The question is which pressure brings the volume per atom of AlCuRuW (Pmmm) to 13.77 Å³, within 0.02 Å³. It is answered by PBE calculations carried out with VASP 6.6.1. Runs are available at 0, 2.5, 5 and 7.5 GPa and at no intermediate or further settings.

The first run, at 0 GPa, gives 14.23 Å³.

Because pressure lowers the volume per atom, a value that is too high indicates which side to search. The next setting was 5 GPa, and the result was 13.92 Å³.

A straight line through the last two runs reaches the target at about 7.4 GPa. The nearest available setting is 7.5 GPa, which gives 13.77 Å³.

This is within the tolerance, so the search ends after three runs.